### Selecting the biaxial strain in the (0001) plane for a given density in HfSn2S6 (P-3m1)

The question considered here is which biaxial strain in the (0001) plane brings the density of HfSn2S6 (P-3m1) to 5.162 g/cm³, to within 0.010 g/cm³. It is answered by calculations in VASP with PBE+D3(BJ). Runs were possible at -3, -2, -1 and 0 % only, and the discussion below is confined to these settings.

At 0 %, the initial calculation yields a value of 5.056 g/cm³.

At -1 %, the calculation gives 5.126 g/cm³. This setting was selected because the preceding value was too low and because stretching a crystal usually lowers its density.

Although the change went the right way, it fell short of the target, so the setting is advanced to -3 %. The result there is 5.277 g/cm³.

With the target bracketed by the runs at -3 % and -1 %, the next setting, -2 %, is taken from between them. It yields 5.199 g/cm³.

No available setting reproduces the target of 5.162 g/cm³ within the tolerance. The target lies between the results for the neighbouring settings -2 % and -1 %, yet neither is sufficiently close. The nearer of the two is -1 %, with 5.126 g/cm³, and a linear interpolation between the two results reaches the target at approximately -1.5 %.